What pressure brings the density of PtS2 (CdI2 type) to 8.65 g/cm³, within 0.04 g/cm³? This was settled by calculations with PBE+D3(BJ), using the unnamed code. The answer has to be looked for among -1, 0, 0.3, 1.5, 3, 5, 7.5 and 10 GPa, since runs are possible at these settings only.

First, a run at 0 GPa was made, giving 8.31 g/cm³. So far the value is too low. The next setting, 3 GPa, was picked on the side indicated by the fact that pressure raises the density, and it gave 8.77 g/cm³.

A straight line through the last two runs reaches the target at about 2.22 GPa. The nearest available setting, 1.5 GPa, was run next and gave 8.58 g/cm³. The search ended without a suitable setting. The results for 1.5 GPa and 3 GPa, which are neighbours among the available settings, enclose the target of 8.65 g/cm³, yet both lie outside the tolerance. 1.5 GPa comes closest, at 8.58 g/cm³, and linear interpolation between the two gives about 2.05 GPa for the target.